Problem: among 13 crystals that contain zirconium, find one with an effective electron mass within 0.02 mₑ of 0.47 mₑ. Method: LDA, in SIESTA, calculating one candidate after another. The atomic positions and cell shapes come from an earlier relaxation with PBEsol. We start from known values. The band gap of each candidate has been calculated before, and the table shows the results.

| candidate | band gap (eV) |
|---|---|
| ZrSnPb2O6 (P4mm) | 2.2 |
| Zr2HfO6 (P-3m1) | 3.3 |
| SrZrAl2O6 (P4/mmm) | 1.7 |
| ZrHfO4 (P2_1/m) | 4.1 |
| ZrZnO3 (R3c) | 3.9 |
| ZrTiPb2O6 (I4mm) | 2.1 |
| Sr2ZrSnO6 (Amm2) | 2.4 |
| Mg2ZrHfO6 (P4/mmm) | 0.7 |
| Zr2HfSnS8 (I-4) | 0.7 |
| Zr3HfS8 (I-42m) | 0.7 |
| Zr2TiSiO8 (I-4) | 3.1 |
| ZrHf3O8 (Amm2) | 4.3 |
| BaZr2PbO6 (Pmm2) | 3.2 |

Among crystals that contain zirconium, a larger band gap mostly goes with a larger effective electron mass, according to earlier results. This helps us choose the next candidate.

We start with Zr2TiSiO8. The calculation gives 2.16 mₑ. We are above the target, so we move to Zr2HfSnS8, with a smaller band gap of 0.7 eV. Its result is 0.48 mₑ. The result fits the target of 0.47 mₑ, so this is the crystal we wanted. In all, the search took two runs.